We sought the pressure at which ReMoS4 (P-6m2) had a density of states near the Fermi level of 0.50 states/eV per atom, within 0.01 states/eV per atom, and answered the question with r2SCAN+rVV10 in VASP. The atomic positions and cells had been relaxed with PBE+D3(BJ) before the present calculations were made. Calculations could be performed at 0, 2, 4 and 6 GPa, and at these settings alone.

A first run was made at 0 GPa. It gave 0.55 states/eV per atom. The first run used the extreme setting at one end of the available range, and its value was already too high. Only settings on one side of it could therefore bring the value down, and the next run used 2 GPa, which gave 0.50 states/eV per atom. Since the value was within the tolerance, the search concluded, having required two runs in all.